The candidates are 9 crystals that contain oxygen, and the target is a band gap of 3.5 eV, within 0.1 eV. Calculations with rev-vdW-DF2 in VASP treat them one at a time. Values of the formation energy, known from earlier calculations, are given for each candidate in the table below.

```
candidate,structure,formation energy (eV/atom)
TiZnO3,R3c,-2.57
ZrW2O8,P-3m1,-2.59
MgSn3O4,R3m,-1.59
Sr2Pb2SO3,Fmm2,-1.83
WMo3O12,Pm,-2.11
GaAgO2,R3m,-1.06
CrTeO6,Pmn2_1,-1.14
Au2C2SN2O,Pm,0.10
SrSnBr2O2,P4mm,-1.81
```

Within crystals that contain oxygen, those with a higher formation energy have mostly shown a smaller band gap in earlier results, and the selection follows this rule.

The first candidate is Sr2Pb2SO3, with a band gap of 0.6 eV. With the result below the target, the search moves to a lower formation energy and takes ZrW2O8 (-2.59 eV/atom), which gives 3.4 eV. This is the crystal that matches 3.5 eV, found after two runs.